Problem: at which biaxial strain in the (0001) plane does the minimum direct gap of AlGaIn2O6 (R3) reach 2.265 eV, to within 0.020 eV? We answer this with PBE+D3 calculations in CP2K. Keep in mind that the geometries come from a PBEsol relaxation carried out beforehand. Keep in mind that calculations are available only at 0, +0.8, +1.6 and +2.4 %, so the answer has to be one of these settings.

We start at 0 % and obtain 2.354 eV. Result of the first run, at an extreme setting: too high. Settings on one side are therefore excluded, and +1.6 % is run next. It gives 2.153 eV. Drawing a straight line through the last two results, we expect the target at about +0.71 %. The nearest setting we can use is +0.8 %, and it gives 2.264 eV. The target is met within the tolerance, and the search is complete.